This section determines, by calculation with PET-OMAD-S in UPET 0.3.1, the biaxial strain in the (001) plane that gives GeO2 (rutile) a volume per atom of 9.626 Å³ to within 0.020 Å³. At settings other than -1.6, -0.8, 0, +0.8 and +1.6 %, no runs could be done.

The first run, at 0 %, gives 9.418 Å³. It is known that stretching a crystal usually gives it more volume. With the current value too low, the search therefore moves to +1.6 %, where the result is 9.630 Å³. This lies within the tolerance, and the search ends after two runs. Interpolation between the runs places a value of exactly 9.626 Å³ at about +1.570 %.